## Matching a target mean nearest-neighbour distance of MgZnO2 (Cm) through adjustment of the pressure

The question considered here is which pressure brings the mean nearest-neighbour distance of MgZnO2 (Cm) to 1.972 Å, to within 0.003 Å. It is answered by calculations in MACE 0.3.16 with MACE-MPA-0. Runs were possible at 0, 3, 6 and 12 GPa only, and the discussion below is confined to these settings.

The search begins at 0 GPa, where the result is 1.987 Å.

At 6 GPa, the calculation gives 1.958 Å. This setting was selected because the preceding value was too high and because pressure usually brings the atoms closer together.

A straight line through the last two results reaches the target at about 3.1 GPa. The nearest available setting is 3 GPa, which gives 1.972 Å.

The result agrees with the target of 1.972 Å to within the tolerance, so no further runs are required.